# Si (diamond): setting the Young's modulus by share of Si replaced by Ge

For Si (diamond), the share of Si replaced by Ge is varied until the Young's modulus reaches 133.49 GPa, within 1.00 GPa. Each value comes from LDA in CP2K. Only the settings 0, 25, 50, 75 and 100 % are available for runs.

At 50 %, the calculation gives 151.30 GPa.

That is too high, and one run does not show which way to go, so a second run is made at 25 %. It gives 156.09 GPa.

The direction was wrong. On the other side, at 75 %, the result is 142.17 GPa.

Still short of the target, so we continue in the same direction to 100 % and get 133.82 GPa.

This matches the target of 133.49 GPa within tolerance. The search stops after four runs.

All runs from this page are collected below in the order they were carried out.

| share replaced (%) | Young's modulus (GPa) |
|---|---|
| 50 | 151.30 |
| 25 | 156.09 |
| 75 | 142.17 |
| 100 | 133.82 |